At which biaxial strain in the (0001) plane does Ga2O3 (R-3c) have a minimum direct gap of 4.8 eV? A deviation of up to 0.1 eV is accepted. The search uses HSE06@PBE calculations run in GPAW. The crystal structures had been relaxed with PBEsol before these calculations. The set of accessible settings is limited to -3, -1.5, 0, +1.5 and +3 %.

The search starts at 0 %. The result is 4.6 eV. The result lies below the target. The direction of change is not yet known. A second run follows at +1.5 %. It gives 4.2 eV. The target lies the other way. The run at −1.5 % gives 4.8 eV. The tolerance is met. The search concludes with three runs in total.